Finding a crystal with a given volume per atom among crystals of space group I-42d

The task: find one of 16 crystals of space group I-42d whose volume per atom is 12.008 Å³, within 0.700 Å³. We calculate candidates one by one with HSE06 in VASP. The mean atomic mass of every candidate is already known. The table lists it.

| candidate | mean atomic mass (u) |
|---|---|
| Al2GeSe | 51 |
| MgGeN2 | 31 |
| CdGeAs2 | 84 |
| GaAuS2 | 83 |
| AlAuSe2 | 95 |
| MgHgTe2 | 120 |
| CuAsN2 | 42 |
| AlAgO2 | 42 |
| NaInS2 | 50 |
| AlAuTe2 | 120 |
| AgGaS2 | 60 |
| GaCuTe2 | 97 |
| Mg2GeO4 | 26 |
| ZnSiAs2 | 61 |
| MgHgSe2 | 96 |
| KGaS2 | 43 |

The choice follows a trend from earlier results for crystals of space group I-42d: a higher mean atomic mass mostly comes with a larger volume per atom.

The first candidate is Al2GeSe. Its volume per atom comes out as 23.738 Å³. This is too high. So we pick a crystal with a lower mean atomic mass: Mg2GeO4, with 26 u. It gives 12.116 Å³. This is the crystal we are looking for, so the search ends.